# Screening crystals of three elements by effective electron mass

The task is to find, among 8 crystals of three elements, one with an effective electron mass of 0.195 mₑ, to within 0.020 mₑ. Each candidate needs its own PBEsol calculation in PySCF. All calculations use geometries relaxed beforehand with LDA. Earlier calculations give the band gap for every candidate. We collect these values in the following table.

```
candidate                  band gap (eV)
ScInN2 (P3m1)                      1.529
YInN2 (P3m1)                       0.528
Ba4I5Cl3 (Pm)                      3.595
TiSiO4 (Cmmm)                      0.993
CsCaH3 (cubic perovskite)          3.043
LuInN2 (P3m1)                      0.833
Ba4I7Cl (Pm)                       3.175
Ba4ICl7 (Pm)                       4.220
```

We pick candidates with a simple rule that holds for crystals of three elements: a larger band gap usually comes with a larger effective electron mass.

For Ba4ICl7, the first candidate, you obtain 0.656 mₑ. Too high, so you choose ScInN2, whose band gap is smaller at 1.529 eV. The calculation gives 0.204 mₑ. That matches the target of 0.195 mₑ, and the search ends after two runs.